Task: determine the share of Te replaced by Se for which the refractive index of MgTe (wurtzite) equals 2.34 to within 0.01, using PBEsol calculations in VASP 6.6.1. We may carry out runs at 0, 16.7, 66.7, 83.3 and 100 % and at no intermediate or additional settings.

The first run, at 0 %, gives 2.36. The first run, at the outermost setting, gave a value that is too high. With that, the search can only move in one direction. Next comes 66.7 %, with a result of 2.26.

Linearly, the target would lie at about 13 %. The closest setting available is 16.7 %. It gives 2.34. The result agrees with the target of 2.34 within the tolerance, so no further runs are needed.